Out of 11 point defects in crystals that contain nitrogen, we want the one with a defect formation energy of 1.591 eV, give or take 0.300 eV. Each candidate gets its own r2SCAN run in VASP.

Earlier calculations gave the outward shift of the neighbours for every candidate. The table lists them.

```json
[
  {"candidate": "Ti5CN4", "crystal structure": "C2/m", "defect": "Ti vacancy (next to 6 N), cell of 29 atoms", "mean outward shift of neighbours (Å)": 0.09},
  {"candidate": "ZrTiN2", "crystal structure": "P-6m2", "defect": "N vacancy, cell of 35 atoms", "mean outward shift of neighbours (Å)": 0.05},
  {"candidate": "Ti2NbMoN4", "crystal structure": "P-3m1", "defect": "Mo vacancy, cell of 31 atoms", "mean outward shift of neighbours (Å)": 0.06},
  {"candidate": "ZrHfCN", "crystal structure": "P3m1", "defect": "Hf vacancy, cell of 35 atoms", "mean outward shift of neighbours (Å)": 0.14},
  {"candidate": "Ti4MoN5", "crystal structure": "C2/m", "defect": "N vacancy (next to 2 Mo and 4 Ti), cell of 29 atoms", "mean outward shift of neighbours (Å)": -0.06},
  {"candidate": "AlN", "crystal structure": "wurtzite", "defect": "Al vacancy, cell of 35 atoms", "mean outward shift of neighbours (Å)": 0.19},
  {"candidate": "Al3B5N8", "crystal structure": "Cm", "defect": "N vacancy (site 7 of 8), cell of 31 atoms", "mean outward shift of neighbours (Å)": 0.11},
  {"candidate": "Ge2SiN4", "crystal structure": "P2_1/m", "defect": "Si-on-Ge antisite (site 2 of 2), cell of 28 atoms", "mean outward shift of neighbours (Å)": -0.08},
  {"candidate": "Sc3InN4", "crystal structure": "Pm-3m", "defect": "Sc vacancy, cell of 31 atoms", "mean outward shift of neighbours (Å)": 0.14},
  {"candidate": "Ti2CN", "crystal structure": "R-3m", "defect": "Ti vacancy (next to 6 C), cell of 31 atoms", "mean outward shift of neighbours (Å)": 0.06},
  {"candidate": "Hf4CN3", "crystal structure": "Pm-3m", "defect": "C-on-N antisite, cell of 32 atoms", "mean outward shift of neighbours (Å)": -0.02}
]
```

We look at earlier results for point defects in crystals that contain nitrogen. Those with a larger outward shift of the neighbours mostly show a higher defect formation energy. So we choose with that in mind.

First candidate: the Ti vacancy in Ti5CN4. Result: 3.449 eV.

Above target. Next is the N vacancy in ZrTiN2, whose outward shift of the neighbours is smaller, at 0.05 Å. We get 3.312 eV.

That's above the target. We go for a smaller outward shift of the neighbours: the C-on-N antisite in Hf4CN3, with −0.02 Å. Result: 1.405 eV.

That is within the tolerance of the target. So we have found it, after three runs.